**Screening films that contain tin for a target ionisation energy**

I want to find which of the 10 films that contain tin reaches an ionisation energy of 5.3 eV, within 0.1 eV. To answer this I calculate one candidate at a time with PBEsol in CP2K 2026.2. Structural relaxation was done separately, with r2SCAN, before the calculations reported here. The candidates and their band gaps, taken from earlier calculations, are listed below.

| candidate | crystal structure | film | band gap (eV) |
|---|---|---|---|
| SnPbTeSe(11-20) | R3m | 6.6 Å | 0.481 |
| TiSnS4(110) | Imma | 5.0 Å | 0.801 |
| GeSnO4(100) | I-4m2 | 7.8 Å | 1.494 |
| ZnSi2SnO6(001) | C2/c | 7.7 Å | 2.854 |
| Si5Sn(11-20) | P3m1 | 8.0 Å, H-capped | 1.158 |
| SnPb2Se3(11-20) | P-3m1 | 8.6 Å | 0.774 |
| Mg3SnPb2Se6(010) | C2/m | 12.4 Å | 0.743 |
| Si3Sn(11-20) | P3m1 | 8.0 Å, H-capped | 1.540 |
| SiSn(0001) | P-6m2 | 7.0 Å, H-capped | 0.473 |
| Si2GeSnC2(100) | I-4m2 | 3.5 Å | 0.425 |

For films that contain tin, earlier results link a larger band gap to a higher ionisation energy in most cases. That guided which candidate I took.

I began with SnPbTeSe(11-20). Its ionisation energy comes out as 4.5 eV. Below the target, so next comes Si5Sn(11-20), whose band gap is larger at 1.158 eV. It gives 4.6 eV. That is too low, so the next candidate should have a larger band gap. I chose Si3Sn(11-20), whose band gap is 1.540 eV. It gives 4.8 eV. Since the result is below the target, I picked a crystal with a larger band gap: ZnSi2SnO6(001), at 2.854 eV. It gives 6.2 eV. I stopped the search at this point. According to the results so far and the rule that guided the selection, a suitable crystal would need a band gap between 1.540 eV and 2.854 eV. No remaining candidate on my list meets that condition. The nearest I reached was 4.8 eV, for Si3Sn(11-20), over four runs in total.